Which of 10 crystals that contain aluminium has an effective electron mass of 0.51 mₑ, within 0.01 mₑ? The effective electron mass is calculated for one candidate at a time with LDA in Quantum ESPRESSO 7.5.

For each candidate, the band gap has already been calculated. These values are as follows.

```
candidate            structure  band gap (eV)
AlGa6InAs6P2                Cm           0.56
AlP                zinc blende           1.42
Al2InSb3                  Imm2           0.86
Al2Cd3SiO8                  Cm           1.06
AlInO3                     R3m           2.40
Al4GaInN6                 P3m1           1.55
Al3In3As5P                P3m1           0.47
LaAlO3        cubic perovskite           3.49
AlAgTe2                  I-42d           1.08
AlGaInN3                  P2_1           1.83
```

For crystals that contain aluminium, previous results indicate that the effective electron mass is mostly larger where the band gap is larger. The choice of candidates is guided accordingly.

AlAgTe2 is calculated first. Its effective electron mass is 0.10 mₑ.

Since the value falls short of the target, the next candidate has a larger band gap. This is LaAlO3 (3.49 eV), which yields 0.51 mₑ.

After two runs, LaAlO3 is found to meet the target of 0.51 mₑ, with 0.51 mₑ.